Finding the pressure that gives KOs2S6 (Fd-3m) the wanted lattice parameter a

This search looks for the pressure that gives KOs2S6 (Fd-3m) a lattice parameter a of 11.98 Å, within 0.03 Å. All runs use PET-OMat-S in UPET. The available settings are 0, 2, 4 and 8 GPa, and no others can be run.

The first result, at 4 GPa, is 11.83 Å. Given that pressure usually shortens the lattice parameters, and with the last value too low, the search moves on to 0 GPa. That run gives 12.11 Å. The last two runs, joined by a straight line, point to about 1.9 GPa. So we take 2 GPa, the closest available setting, which gives 11.97 Å. This is close enough to the target of 11.98 Å, which ends the search after three runs.

Below is the complete run log for this search, in the order the runs were made.

| pressure (GPa) | a (Å) |
|---|---|
| 4 | 11.83 |
| 0 | 12.11 |
| 2 | 11.97 |